The target is a minimum direct gap of 0.62 eV for Si4GeSn5 (Imm2), to within 0.01 eV. The setting varied is biaxial strain in the (001) plane, and each run uses PW91 in GPAW. The geometries used here come from an earlier relaxation with LDA. Of all possible settings, only -3, -2, -1 and 0 % are covered by calculations.

A first calculation at -3 % returns 0.70 eV. Too high a value at the very first setting, which lies at one end of the range, leaves settings on one side only. Of these, -1 % is tried next and gives 0.62 eV. The search is complete after two runs, since the result lies within the tolerance.